# Finding the biaxial strain in the (001) plane that sets the density of Si2Ge4SnPb (I-4)

We ask at which biaxial strain in the (001) plane the density of Si2Ge4SnPb (I-4) reaches 5.64 g/cm³, within 0.01 g/cm³. PBEsol calculations in VASP answer this. Calculations are available only at -2, -1, 0, +1 and +2 %.

Run one uses 0 % and gives 5.51 g/cm³. The value so far is too low. Since stretching a crystal usually lowers its density, the next run uses −2 %. It gives 5.64 g/cm³. This is within the tolerance of the target, so the search stops.